This brief searches 12 crystals of space group P3m1 that contain tellurium for one whose lattice parameter a is 4.477 Å, to within 0.020 Å. Each candidate is calculated in turn with SevenNet-l3i5, using SevenNet 0.13.0. Already available for all candidates is the mean atomic mass, shown in the table.

```
candidate     mean atomic mass (u)
Hg4TeSe3                     145.9
MgZnCdTe3                     97.5
CdPbTe2                      143.7
CuBiTe2                      131.9
Zn5CdTe5O                     91.1
ZnPbTe2                      131.9
HgPbTe2                      165.7
LiSbTeSe                      83.8
Mn2Ni2Te2SeS                  74.2
ZnCdTe2                      108.2
Zn2Hg2TeSe2S                 106.2
MgZnTe2                       86.2
```

The choice here is guided by earlier results for crystals of space group P3m1 that contain tellurium: a higher mean atomic mass mostly comes with a larger lattice parameter a. Calculating Hg4TeSe3 first gives a lattice parameter a of 4.508 Å. To bring the value down, the search moves to a lower mean atomic mass. With 143.7 u, CdPbTe2 is chosen, and it gives 4.704 Å. Contrary to the rule of thumb, CdPbTe2 took the value further from the target. The mean atomic mass is clearly not all that counts, and the search continues. Since the value is too high, we turn to ZnCdTe2, with a lower mean atomic mass of 108.2 u. The result is 4.518 Å. Next comes MgZnCdTe3, whose mean atomic mass of 97.5 u is closest to the linear estimate of 100.4 u. Its result is 4.548 Å. For MgZnCdTe3, the result moved away from the target. This shows that the mean atomic mass is not the whole story. The search goes on from here. To bring the value down, the search moves to a lower mean atomic mass. With 86.2 u, MgZnTe2 is chosen, and it gives 4.481 Å. This crystal is the one that was looked for, and the search ends here.